We look for the strain along [010] under uniaxial stress that brings the band gap of Al2InP3 (Pmm2) to 1.519 eV within 0.001 eV, calculating with PBE+D3 in GPAW. The geometries come from a prior relaxation with r2SCAN, a method other than the one used for the properties. We can perform runs at 0, +1, +2 and +3 %, but at no other settings.

The first run, at 0 %, gives 1.521 eV. The value obtained at the extreme setting used first is too high. This leaves only the settings on one side to be examined, beginning with +2 %, for which the calculation gives 1.469 eV. Between 0 % and +2 % the value crosses the target. Trying +1 %, a setting in that interval, gives 1.519 eV. The result lies close enough to the target of 1.519 eV, and the search stops after three runs.